Aim: find the thickness of a film with (10-10) faces at which CoS (NiAs type) has a density of states near the Fermi level of 0.913 states/eV per atom (tolerance 0.008 states/eV per atom). Method: PBEsol, run in the unnamed code. Only 5.7, 8.6, 11.4 and 14.3 Å can be run, and nothing else is available.

First run at 11.4 Å: 0.807 states/eV per atom. The value is too low, but a single run gives no direction. Tried 8.6 Å next and got 0.908 states/eV per atom. This is close enough to 0.913 states/eV per atom, so the search ends here, after two runs.